**Selecting from crystals that contain sulfur by their Young's moduli**

Which of 14 crystals that contain sulfur has a Young's modulus of 45.20 GPa, within 2.00 GPa? To find out, the Young's modulus is calculated with PBE+D4 in CP2K for one candidate at a time.

Values of the volume per atom, known from earlier calculations, are available for all candidates and are gathered below.

| candidate | structure | volume per atom (Å³) |
|---|---|---|
| Cd4Se3S | P-43m | 28.117 |
| Zn2SeS | P-4m2 | 21.177 |
| ZnHgS2 | P-4m2 | 22.619 |
| La2Se2S | P-6m2 | 34.427 |
| In2SeS | P-6m2 | 27.702 |
| Zn3HgSe2S2 | P3m1 | 22.798 |
| Al2SeS | P-6m2 | 22.784 |
| Cu2S | antifluorite | 13.882 |
| Cd4SeS3 | P-43m | 26.392 |
| CdS | zinc blende | 25.579 |
| In4TeSe2S | P3m1 | 30.224 |
| Li4SeS | R-3m | 16.444 |
| Al4TeSe2S | P3m1 | 25.078 |
| CdHgTeS | Pmm2 | 30.299 |

Previous results for crystals that contain sulfur indicate that a larger volume per atom mostly comes with a lower Young's modulus. Candidates are chosen with this in mind.

1. A first calculation, for Cu2S, yields a Young's modulus of 55.58 GPa.
2. With the last value too high, Li4SeS is taken next, as its volume per atom (16.444 Å³) is larger. The calculation yields 72.21 GPa.
3. Contrary to the rule of thumb, Li4SeS lies further from the target than the previous candidate. The volume per atom alone does not decide the outcome, and the search goes on. Being too high, the value points to a larger volume per atom. Accordingly, Cd4SeS3 (26.392 Å³) is calculated next, giving 40.89 GPa.
4. A straight line through the last two results puts the target at a volume per atom of about 25.023 Å³. Of the crystals left, Al4TeSe2S comes nearest, at 25.078 Å³, and gives 48.73 GPa.
5. The linear estimate from the last two results is a volume per atom of about 25.670 Å³. Closest to this among those left is CdS at 25.579 Å³, giving 44.02 GPa.

The crystal sought is therefore this one, found within the tolerance of the target after five runs.